**Matching a desired band gap within a set of crystals that contain scandium**

Suppose we need a crystal with a band gap of 1.947 eV, within 0.100 eV, from a set of 15 crystals that contain scandium. Calculations with PBEsol in VASP are done for one candidate after another.

We begin from the mean nearest-neighbour distance of each candidate, known from earlier calculations and shown in the table below.

```
candidate            mean nearest-neighbour distance (Å)
ScTaO4 (P-4m2)                                     2.015
ScAgO2 (P6_3/mmc)                                  2.064
Y2Sc2AlInSb6 (P2/m)                                2.948
ScZrPd4 (F-43m)                                    2.761
LaYSc2O6 (Pmn2_1)                                  2.128
SrSc2TiO6 (Imm2)                                   1.971
La2ScTiO6 (P4/mmm)                                 2.132
ScAl2GaS6 (R3)                                     2.396
ScB4As5 (R3m)                                      2.125
ScNb2InO8 (P2)                                     1.945
BaCaScTaO6 (F-43m)                                 2.166
Sc2AlN3 (C2/c)                                     2.125
ScAlCdAu (F-43m)                                   2.874
ScNbO4 (P-4m2)                                     2.006
Sc3GaInN5 (R3m)                                    2.217
```

Since earlier results for crystals that contain scandium show that a larger mean nearest-neighbour distance mostly goes with a smaller band gap, this trend serves as a guide in the search.

1. The first candidate is ScAlCdAu, and its band gap comes out as 0.000 eV.
2. This is too low, so we turn to a crystal with a smaller mean nearest-neighbour distance: Sc3GaInN5, with 2.217 Å. It gives 1.034 eV.
3. That falls short, so a crystal with a smaller mean nearest-neighbour distance is next. For ScNbO4, with a mean nearest-neighbour distance of 2.006 Å, we find 1.825 eV.
4. The last two results, taken along a straight line, point to a mean nearest-neighbour distance of about 1.973 Å. Among those left, SrSc2TiO6 with 1.971 Å is nearest, and it gives 2.760 eV.

A search of this kind can end without a result, and this one did. The rule that steered the search, together with the values already obtained, places the wanted mean nearest-neighbour distance between 1.971 Å and 2.006 Å. None of the remaining candidates lies in that interval, and the closest result, 1.825 eV, belonged to ScNbO4.